To find the strain along [100] under uniaxial stress that brings the Fermi velocity of Hf2Au (I4/mmm) to 5.157 ×10⁵ m/s (within 0.010 ×10⁵ m/s), I ran a series of revTPSS calculations with VASP 6.6.1. You can't pick an arbitrary value here. Runs are possible only at -2.25, -1.5, -0.75 and 0 %.

Starting at 0 %, the run gives 4.981 ×10⁵ m/s. Since the opening run sat at an extreme of the available settings and fell short, there is only one direction left to go. The next choice is therefore -0.75 %, which gives 5.070 ×10⁵ m/s. Fitting a straight line to the last two runs suggests -1.48 %. The closest setting on offer is -1.5 %, and the result is 5.153 ×10⁵ m/s. The result is within the tolerance around the target, which ends the search after three runs.